Matching a required mean nearest-neighbour distance within a set of crystals of space group Cm that contain oxygen

This search looked for a crystal among 10 crystals of space group Cm that contain oxygen whose mean nearest-neighbour distance was 1.872 Å to within 0.010 Å. Each candidate was calculated separately with PBEsol in VASP 6.6.1. Values of mean atomic mass, available in advance for all candidates, are listed here.

```
candidate,mean atomic mass (u)
KLiMoO4,29
Hf2TiMoO8,52
MgTi2ZnO6,28
Ba3ZrAl2O8,49
La4SeS3O4,66
NbVMn2O7,33
LaYSc2O6,41
YSc3Si6N8O6,25
HfTiV2O8,38
Li4Sn2SO5,31
```

The choice was guided by earlier results for crystals of space group Cm that contain oxygen: in most of them, a higher mean atomic mass came with a larger mean nearest-neighbour distance. The first calculation, for Ba3ZrAl2O8, gave 2.049 Å. The value was too high. The search moved to a lower mean atomic mass with NbVMn2O7 (33 u), which gave 1.835 Å. A straight line through the last two results gave about 36 u for the mean atomic mass at the target. The candidate left closest to this was HfTiV2O8, at 38 u, and it gave 1.870 Å. This crystal was within the tolerance of the target, and the search ended after three runs.